### Memo: pressure needed to reach a target mean nearest-neighbour distance for GdBi2IO4 (P4/mmm)

The task is to locate the pressure at which GdBi2IO4 (P4/mmm) reaches a mean nearest-neighbour distance of 2.433 Å, with a tolerance of 0.002 Å. Calculations were done with PET-OMat-S in UPET 0.3.1. Runs are available only at 0, 2, 4 and 6 GPa.

A first calculation at 0 GPa returns 2.466 Å.

The value so far is too high. Since pressure usually brings the atoms closer together, the next run moves to 4 GPa, which gives 2.433 Å. That is within tolerance of the target, so the search stops here.